Which of 9 films with (11-20) faces that contain phosphorus has an ionisation energy of 5.417 eV, within 0.020 eV? I worked through them one at a time with AM05 calculations in SIESTA. All geometries had been relaxed with PBE before I ran these calculations.

For each candidate, the band gap is known from earlier calculations and is shown below.

| candidate | crystal structure | film | band gap (eV) |
|---|---|---|---|
| Al3AsP2(11-20) | P3m1 | 3.9 Å | 2.2 |
| In3As2P(11-20) | P3m1 | 4.3 Å | 1.8 |
| Al5As3P2(11-20) | R3m | 4.0 Å | 2.1 |
| Al4SbAs2P(11-20) | R3m | 4.1 Å | 1.9 |
| Ga2BiP(11-20) | R3m | 4.2 Å | 1.4 |
| In5AsP4(11-20) | R3m | 4.2 Å | 1.9 |
| GaInP2(11-20) | P3m1 | 6.1 Å | 1.1 |
| Al2In3P5(11-20) | R3m | 6.1 Å | 0.7 |
| Al2GaP3(11-20) | P3m1 | 3.9 Å | 2.1 |

In earlier results for films with (11-20) faces that contain phosphorus, the ones with a larger band gap mostly had a higher ionisation energy, which is what I used here. The first candidate is In3As2P(11-20), and its ionisation energy comes out as 5.148 eV. That is too low. The next candidate has a larger band gap. It is Al3AsP2(11-20), at 2.2 eV, and it gives 5.708 eV. This is too high, so a crystal with a smaller band gap is next: Al4SbAs2P(11-20), with 1.9 eV. It gives 5.404 eV. So this crystal is the answer, after three runs.